This section records a search for the share of Ba replaced by Sr that brings the volume per atom of BaLiP (P6_3/mmc) to 23.1 Å³, with a tolerance of 0.2 Å³. All runs use PET-OMAD-S in UPET. Calculations are available only at the following settings: 0, 25, 50, 75 and 100 %.

Starting at 75 %, the result is 22.4 Å³. Too low so far. To find out which way to move, a second run is made at 50 %, and it yields 23.2 Å³. The result agrees with the target of 23.1 Å³ within the tolerance, so the search stops here.